Suppose a mean nearest-neighbour distance of 2.05 Å is required, within 0.03 Å. Which of 10 crystals of three elements provides it? We calculate candidates one at a time, using the unnamed code with r2SCAN.

Already available for each candidate is its mean atomic mass, as listed here.

```
candidate  structure  mean atomic mass (u)
Zn2SO         Pmc2_1                    45
Mg2TiO4       spinel                    23
TiAl2W        P4/mmm                    71
La3AlN         Pm-3m                    92
Zr4Se3S5          P1                    64
In2SbAs       Pmn2_1                   107
SiPb5C2         P3m1                   136
CdAg5Sn2        Pmm2                   111
GeSnC2         P-4m2                    54
Si7Ge4Pb          Cm                    58
```

Here we rely on earlier results for crystals of three elements, in which a higher mean atomic mass mostly goes together with a larger mean nearest-neighbour distance.

To start, we take CdAg5Sn2, which gives 2.95 Å.

To bring the result down, the search picks a crystal with a lower mean atomic mass: Mg2TiO4 (23 u). It gives 1.91 Å.

Next, a linear estimate gives a mean atomic mass of about 35 u, and Zn2SO, with 45 u, is the closest candidate left. It gives 2.07 Å.

That result matches the target of 2.05 Å, and the search stops after three runs.